Among 12 crystals with the bcc structure, a crystal with a Fermi velocity of 4.212 ×10⁵ m/s (tolerance 0.500 ×10⁵ m/s) is sought. Candidates are calculated one after the other with LDA using Quantum ESPRESSO.

Earlier calculations have given the volume per atom for every candidate. These values are collected below.

| candidate | volume per atom (Å³) |
|---|---|
| Al | 16.3 |
| Au | 16.6 |
| Ta | 17.2 |
| Ag | 16.1 |
| Co | 10.2 |
| Li | 19.0 |
| Ru | 13.5 |
| In | 24.4 |
| Rh | 13.6 |
| Ti | 15.9 |
| Tl | 27.2 |
| Fe | 10.4 |

In earlier results for crystals with the bcc structure, the volume per atom and the Fermi velocity mostly rise together: a larger volume per atom is accompanied by a higher Fermi velocity. The choice of candidates follows this trend. The first crystal calculated is Au, with a Fermi velocity of 14.220 ×10⁵ m/s. Since the result is too high, a smaller volume per atom is required. The candidate Fe (10.4 Å³) gives 4.218 ×10⁵ m/s. This is the crystal that was sought, and the search ends after two runs.